**Setting the density of BaTiO3 (cubic perovskite) by adjusting the share of Ti replaced by Zr**

Question: at which share of Ti replaced by Zr does the density of BaTiO3 (cubic perovskite) reach 6.126 g/cm³, within 0.006 g/cm³? Calculations with PBEsol in VASP answer it. Calculations can be done at 0, 25, 50, 75 and 100 % and at no other settings.

First run at 75 %: 6.221 g/cm³. Too high. One run gives no direction, so the second is at 100 %, giving 6.240 g/cm³. The last step went the wrong way, so the next run is on the other side, at 50 %: 6.196 g/cm³. Moving further in the same direction, to 25 %, gives 6.165 g/cm³. The last step went the right way but not far enough, so the next run goes further, to 0 %: 6.123 g/cm³. This meets the target of 6.126 g/cm³ within tolerance, and no further runs are needed.

For reference, here are all runs described above, in the order they were made:

| share replaced (%) | density (g/cm³) |
|---|---|
| 75 | 6.221 |
| 100 | 6.240 |
| 50 | 6.196 |
| 25 | 6.165 |
| 0 | 6.123 |